The question is which of 10 crystals of space group C222 has a density equal to 2.7 g/cm³ to within 0.1 g/cm³. Candidates are calculated one after another with rigid-ion Morse, using LAMMPS.

Candidates and their known mean atomic mass:

```
candidate   mean atomic mass (u)
Zr2GeO6                    39.01
MgZn5O6                    37.27
ZrGe2O6                    36.94
MgZn2O3                    33.84
TiSn3O8                    44.33
GeSn3O8                    46.40
ZrTi2O6                    31.44
ZrSi2O6                    27.04
Si2GeO6                    24.98
Si4GeSnO12                 27.54
```

In earlier results for crystals of space group C222, crystals with a higher mean atomic mass mostly also had a higher density, and this is used to direct the search.

Run 1, MgZn5O6: 5.3 g/cm³. To lower the result, Si2GeO6 is chosen, whose mean atomic mass is lower (24.98 u). Its value is 2.8 g/cm³. The value lies within the tolerance around the target of 2.7 g/cm³, so this crystal is the one sought.